Which pressure gives LaCuNCl (R3m) a lattice parameter c of 19.96 Å, within 0.02 Å? We address this with PET-MAD-S 1.6 calculations in UPET 0.3.1. Calculations are available only at 0, 1.5, 3 and 6 GPa.

Our first run uses 0 GPa and returns 20.11 Å. The current result is too high. It is known that pressure usually shortens the lattice parameters. This points to 1.5 GPa, which yields 20.02 Å.

We draw a straight line through the last two results. It reaches the target at about 2.5 GPa. At 3 GPa, the nearest option, we obtain 19.95 Å. The target, 19.96 Å, is thus met within the tolerance. In total the search took three runs.